Searching crystals that contain germanium for a chosen band gap

We looked among 12 crystals that contain germanium for one whose band gap came to 0.520 eV, within 0.100 eV, calculating one candidate after another with HSE06 in VASP. All crystal structures had been relaxed beforehand using PBE.

The known mean atomic mass of the candidates is shown in the following table.

| candidate | structure | mean atomic mass (u) |
|---|---|---|
| TiGeO4 | Pmmm | 30.7 |
| Hf2GeN4 | P2_1/m | 69.4 |
| SiGeO4 | Pmma | 27.5 |
| ScAuGe | half-Heusler | 104.9 |
| HfTi2GeO8 | P422 | 39.6 |
| Cd2SiGeO6 | R3 | 42.2 |
| Ge5C3 | Amm2 | 49.9 |
| Ni4GeS8 | F-43m | 43.4 |
| Si3Ge7Sn2 | P3m1 | 69.2 |
| ZnGeP2 | I-42d | 50.0 |
| GeSn4C3 | P-43m | 72.9 |
| Mg2Ge | antifluorite | 40.4 |

Previous calculations on crystals that contain germanium had shown a tendency for the band gap to be smaller when the mean atomic mass was higher. That tendency guided which candidate came next.

SiGeO4 was calculated first. Its band gap came to 5.805 eV. Too high, and the search moved to a higher mean atomic mass, choosing ScAuGe (104.9 u), which gave 0.472 eV. With that result, the search had found its crystal after two runs.